My aim is a crystal among 10 films that contain antimony with an electron affinity of 2.9 eV, give or take 0.1 eV. I run HSE06 calculations in VASP for one candidate after another. The table below gives the band gap of each candidate, as known from earlier calculations.

| candidate | crystal structure | film | band gap (eV) |
|---|---|---|---|
| Ga4CdSb4S(11-20) | R3m | 8.6 Å | 1.5 |
| Li9BiSb2(001) | Immm | 20.8 Å | 1.2 |
| GaAlSb2(110) | I-42d | 13.0 Å | 1.2 |
| RhSbS(001) | P2_13 | 6.0 Å | 0.9 |
| Al4Sb2AsP(010) | Cm | 10.4 Å | 1.3 |
| ZnAlSbTe(11-20) | R3m | 8.7 Å | 1.9 |
| Al3Ga3Sb2As3P(010) | Cm | 6.1 Å | 0.9 |
| AgSbS(100) | Pnma | 18.5 Å | 1.0 |
| GaCdSbSe(11-20) | R3m | 19.4 Å | 1.4 |
| Mg2SbN3(100) | Cmc2_1 | 15.4 Å | 2.8 |

Among films that contain antimony, earlier results show that a larger band gap mostly goes with a smaller electron affinity. I let this guide which candidate to try.

1. I started with GaCdSbSe(11-20). Its electron affinity comes out as 3.9 eV.
2. Above target, so the next candidate is ZnAlSbTe(11-20), with a larger band gap of 1.9 eV. It gives 3.5 eV.
3. A straight line through the last two results puts the target at a band gap of about 2.7 eV. Of the remaining candidates, Mg2SbN3(100) comes nearest (2.8 eV), and it gives 2.8 eV.

This crystal meets the target of 2.9 eV, and I stopped the search here.